We wish to determine the biaxial strain in its plane that brings the work function of Hf3SnSe2S6 (single layer) to 6.41 eV, to within 0.01 eV. The calculations are made in VASP with PBEsol. The calculations can be carried out only at the following settings: 0, +0.75, +1.5 and +3 %.

We begin at +1.5 % and obtain 6.30 eV.

The result falls short of the target. With only one point, the right direction is unknown, so a second calculation follows at +3 %. It gives 6.41 eV.

With this result the target is met within the tolerance. In total the search required two runs.